Sought here is the strain along the line at right angles to a shortest lattice vector under uniaxial stress that gives C (single layer) a work function of 4.194 eV within 0.007 eV. The values come from r2SCAN in GPAW. Runs are possible only at -2, -1, 0 and +2 %.

Starting at 0 % yields 4.266 eV. Since the value is too high and a single run cannot tell the direction, -2 % is tried next, giving 4.191 eV. This falls within the tolerance, so the search for 4.194 eV ends with two runs. Between the runs, an interpolation places exactly 4.194 eV at about -1.92 %.